### Going through crystals of space group I-4 that contain tellurium to match a formation energy

The goal is to find, among 10 crystals of space group I-4 that contain tellurium, one with a formation energy of −0.30 eV/atom to within 0.01 eV/atom. We compute the formation energy candidate by candidate, using HSE06 in the unnamed code. From earlier calculations we already know the volume per atom of each candidate:

```
candidate    volume per atom (Å³)
MnCuAgSiTe4                29.308
AlGaCuAgTe4                29.163
CdCuAgSiTe4                29.890
GaInHgTe4                  34.127
NaGa2AgTe4                 32.617
LiAgB2Te4                  23.609
ZnCu2GeTe4                 27.528
LiAl2AgTe4                 30.353
MgGaInTe4                  34.051
GaInCdTe4                  34.281
```

Going by earlier results for crystals of space group I-4 that contain tellurium, those whose volume per atom is larger mostly have a formation energy that is lower. That steers the next pick.

First up is NaGa2AgTe4, at −0.54 eV/atom. The result lies below the target. The next candidate therefore has a smaller volume per atom, namely ZnCu2GeTe4 at 27.528 Å³, and gives −0.31 eV/atom. This is the crystal that meets −0.30 eV/atom, and we stop.